Among 12 films that contain chromium, we search for one whose net spin moment per atom equals 1.342 μB to within 0.060 μB. Each candidate is calculated in turn with LDA in CP2K 2026.2. Before these calculations, the crystal structures had been relaxed with PBEsol.

Earlier calculations give the density of states near the Fermi level of each candidate, as listed in the following table.

```
candidate	crystal structure	film	DOS within 0.2 eV of the Fermi level (states/eV per atom)
CrO2(100)	P4_2/mnm	4.4 Å	0.37
CrSb(11-20)	NiAs type	5.9 Å	0.62
MnCrTe2(11-20)	P-3m1	8.2 Å	0.55
MnCrAs2(010)	Pmc2_1	18.2 Å	0.68
CrB(001)	Cmcm	4.3 Å	0.79
CrB2(11-20)	P6/mmm	7.4 Å	0.61
Cr6Co(111)	–	11 Å, Co at the surface	1.21
Ti2CrN3(001)	Immm	17.5 Å	0.85
Ti8Cr4C3O3(110)	–	7 Å, Cr at the surface	1.35
ZnCrTe2(11-20)	R-3m	5.9 Å	0.50
Ti3V10Cr2C10(11-20)	–	7 Å, Cr at the surface	0.75
ZrCrCN(11-20)	P3m1	9.1 Å	0.75
```

For films that contain chromium, earlier results indicate that the net spin moment per atom is mostly smaller where the density of states near the Fermi level is higher. This relation helps in choosing which candidate to try. A first calculation on MnCrTe2(11-20) yields 1.907 μB. This is too high, so a crystal with a higher density of states near the Fermi level is chosen next: CrB(001), with a density of states near the Fermi level of 0.79 states/eV per atom. It gives 0.340 μB. Fitting a straight line to the last two results places the target at a density of states near the Fermi level of about 0.64 states/eV per atom. Among those left, CrSb(11-20) with 0.62 states/eV per atom comes closest, and the calculation returns 1.516 μB. Drawing a straight line through the two most recent results, the target corresponds to a density of states near the Fermi level of roughly 0.65 states/eV per atom. Of the candidates left, MnCrAs2(010) (0.68 states/eV per atom) is nearest, and its result is 0.918 μB. The search can be summarised briefly. Its guiding rule and the values found so far indicate a density of states near the Fermi level between 0.62 states/eV per atom and 0.68 states/eV per atom for the wanted crystal. No candidate left to try has a value in that window, and so the search concludes without a result. Across the four runs, the value nearest the mark was 1.516 μB, obtained for CrSb(11-20).